Among crystals that contain oxygen: a crystal with a specified effective electron mass

Among 14 crystals that contain oxygen, the task is to find a crystal whose effective electron mass is 0.156 mₑ to within 0.030 mₑ. The effective electron mass is calculated with LDA, in Quantum ESPRESSO, candidate by candidate. For each candidate, the band gap from earlier calculations is as follows.

```
candidate	band gap (eV)
La2AlGaO6 (R-3)	4.261
NaTaSO2 (P4/mmm)	1.276
Ga2Cd3SnO8 (Cm)	0.519
AlInO3 (R3c)	2.628
SiO2 (I4_1/amd)	6.485
SrTi2SnO6 (Fm-3m)	1.392
CaTiO3 (Pnma)	2.431
Mg4CdO5 (Immm)	2.407
La2AlGaO6 (P4/mmm)	3.412
SrTi2PbO6 (Fm-3m)	1.920
SrCaHf2O6 (Imm2)	4.152
CO2 (P4_12_12)	6.545
Ba2ZrTiO6 (Fm-3m)	2.385
Li2TeO3 (Cc)	2.637
```

In crystals that contain oxygen, as earlier results show, a larger effective electron mass mostly accompanies a larger band gap. The search uses this as a guide.

The first candidate is Li2TeO3, with an effective electron mass of 0.920 mₑ. As the value is above the target, Ga2Cd3SnO8 is chosen next for its smaller band gap of 0.519 eV. It yields 0.162 mₑ. That matches the target of 0.156 mₑ within the tolerance, so this is the crystal looked for, found after two runs.